Which of 11 crystals of space group I2_12_12_1 has a mean nearest-neighbour distance of 2.5254 Å, within 0.0300 Å? We calculate the mean nearest-neighbour distance one candidate at a time with SevenNet-l3i5 in SevenNet.

Below, each candidate is listed with its mean atomic mass, which we already know.

| candidate | mean atomic mass (u) |
|---|---|
| ZnSiSbP | 61.5 |
| ZnSnAsP | 72.5 |
| SbNO | 50.6 |
| ZnGeSbP | 72.7 |
| GaInAsP | 72.6 |
| SiGeSnN4 | 39.4 |
| GaInSbAs | 95.3 |
| LiGaSeS | 46.9 |
| AsNO | 35.0 |
| LaTiNO2 | 46.6 |
| ZnGeSeC | 57.2 |

Earlier results for crystals of space group I2_12_12_1 show that those with a higher mean atomic mass mostly have a larger mean nearest-neighbour distance. We use this to guide the choice.

Our first calculation is for AsNO, and it gives a mean nearest-neighbour distance of 1.7670 Å. We need to go up, so we try a higher mean atomic mass: GaInSbAs at 95.3 u, which gives 2.6155 Å. Too high. We move to ZnGeSbP, whose mean atomic mass is lower at 72.7 u, and get 2.4655 Å. This search ends without a hit. The guiding rule, together with the three runs made, suggests a mean atomic mass somewhere from 72.7 u to 95.3 u, yet every candidate left to try sits outside that range. The nearest value came from ZnGeSbP, at 2.4655 Å.